## Finding the biaxial strain in the (10-10) plane at which ZnTe (P6_422) reaches a given volume per atom

The task is to determine at which biaxial strain in the (10-10) plane the volume per atom of ZnTe (P6_422) comes to 24.671 Å³ within 0.040 Å³. Each run is an SG4 calculation in VASP. In this exercise the calculations can be carried out only at the settings -3, -2, -1 and 0 %, so the answer must be chosen from among these values.

A first calculation at 0 % yields 24.943 Å³. At this stage the value is too high. It is known that stretching a crystal usually gives it more volume, and so the setting -1 % should bring the value closer to the target. The run gives 24.657 Å³. The result is within the tolerance of the target, so we stop here, having made two runs. An interpolation between the runs places the exact value of 24.671 Å³ at about -0.95 %.